At what share of In replaced by Ga does the lattice parameter a of In8SbAsP6 (Cm) reach 26.644 Å, to within 0.100 Å? We answer this with calculations using MACE-MPA-0 in MACE. We are restricted to the settings 0, 25, 62.5, 75 and 100 %, and no other runs can be performed.

We begin at 25 % and obtain 27.653 Å.
Because the value is too high and one point fixes no direction, we take a second point at 75 %, where we find 26.681 Å.
This is within the tolerance of the target, so the search ends here.